Uniaxial stress of Pb2P2S7 (C2) versus strain along [001] under uniaxial stress: search for a target value

We search for the strain along [001] under uniaxial stress that brings the uniaxial stress of Pb2P2S7 (C2) to 0.247 GPa, within 0.020 GPa, using PBEsol calculations in VASP. The available settings are limited to -1, -0.5, +0.5 and +1 %.

We start at +0.5 % and obtain 0.117 GPa. The result so far is too low. The search continues on the side indicated by the fact that more stretching needs more tensile stress, with +1 % giving 0.251 GPa.

This lies within the tolerance, and the search is complete. Exactly 0.247 GPa corresponds, by interpolation, to about +0.985 %.